To find the strain along [001] under uniaxial stress at which the mean nearest-neighbour distance of GaIn3Sb3P (Pmm2) is 2.697 Å, within 0.001 Å, I ran a series of calculations with PET-MAD-S 1.6 in UPET 0.3.1. I should add that I can only run the calculations at 0, +1.2, +2.4 and +3.6 % and at nothing in between.

The first setting was +1.2 %, with a result of 2.690 Å. Since the value was too low and stretching a crystal usually moves its atoms apart, the sensible next step was +3.6 %. It gave 2.697 Å. Since this lies within the tolerance, the search was complete after two runs.